To find which of 12 crystals of space group R-3m that contain nitrogen came to a transverse speed of sound of 4.3 km/s, within 0.1 km/s, candidates were calculated singly in UPET with PET-OMat-S+D3(BJ). Each candidate's mean atomic mass had been known before the search and is given here.

| candidate | mean atomic mass (u) |
|---|---|
| Sc2Al2InN5 | 32.87 |
| SiGe5N8 | 35.95 |
| MgGeN2 | 31.24 |
| Y2Sc3N5 | 38.27 |
| Sc3In2N5 | 43.45 |
| MgSnN2 | 42.76 |
| Zr3Si3N8 | 33.57 |
| MgPbN2 | 64.88 |
| ZnSiN2 | 30.37 |
| Ti3Si3N8 | 24.28 |
| Y2In3N5 | 59.23 |
| Si3Ge3N8 | 29.59 |

In earlier results for crystals of space group R-3m that contain nitrogen, those with a higher mean atomic mass tended to have a lower transverse speed of sound. Candidates were chosen with this in mind.

First, MgPbN2 was taken, giving a transverse speed of sound of 3.3 km/s.

The result was too low, so a crystal with a lower mean atomic mass was taken next: Y2In3N5, whose mean atomic mass is 59.23 u. It gave 3.5 km/s.

From the last two results, a straight line gave a mean atomic mass of about 36.63 u for the target. SiGe5N8, at 35.95 u, was the nearest remaining crystal and gave 5.5 km/s.

Too high. The search moved to a higher mean atomic mass and chose MgSnN2, at 42.76 u, which gave 4.3 km/s.

As this crystal met the target of 4.3 km/s, it was taken as the result of the search.